The target is a volume per atom of 9.3 Å³, with a tolerance of 0.2 Å³. There are 9 crystals of space group Imma to choose from. We calculate them one at a time, with SevenNet-0+D3(BJ) in SevenNet 0.13.0.

The mean atomic mass does not need to be calculated. The table below gives it for every candidate.

| candidate | mean atomic mass (u) |
|---|---|
| ZnSnO2 | 54.02 |
| In2SiGeO7 | 40.21 |
| CsSnI2Br | 117.06 |
| MgAlInO4 | 32.87 |
| LaYZr2O7 | 47.48 |
| MgIn2O4 | 45.42 |
| MgGa2O4 | 32.54 |
| MgAl2O4 | 20.32 |
| YAlO3 | 32.78 |

Earlier results for crystals of space group Imma show a trend. Those with a higher mean atomic mass mostly have a larger volume per atom. We use this to guide our choice.

We start with YAlO3. The calculation gives 10.2 Å³. This result is too high. So we pick a crystal with a lower mean atomic mass. We choose MgGa2O4, whose mean atomic mass is 32.54 u. It gives 10.3 Å³. The result for MgGa2O4 is a surprise. It lies further from the target, although the mean atomic mass suggested otherwise. The mean atomic mass is not the only factor. The search continues. To bring the result down, we take a crystal with a lower mean atomic mass, namely MgAl2O4 at 20.32 u. Its result is 9.4 Å³. With 9.4 Å³, MgAl2O4 is within the tolerance. So MgAl2O4 is our result. The search needed three runs.